### Locating the thickness of a film with (010) faces at which Hg2SeS (Cm) attains a target electron affinity

At what thickness of a film with (010) faces does Hg2SeS (Cm) attain an electron affinity of 4.447 eV, to within 0.030 eV? Calculations with PBEsol in VASP are used to answer this. Within this study, a crystal can be evaluated at 4.3, 6.4, 8.5 and 10.6 Å only.

A first calculation is made at 4.3 Å and returns 4.075 eV.

The initial calculation was made at an extreme setting and produced a value below the target. This leaves only settings on one side, and the search proceeds to 8.5 Å, for which the result is 4.648 eV.

With the target bracketed by the runs at 4.3 Å and 8.5 Å, the calculation is repeated at 6.4 Å, which lies in between, and gives 4.466 eV.

With this result inside the tolerance, the search is complete after three runs.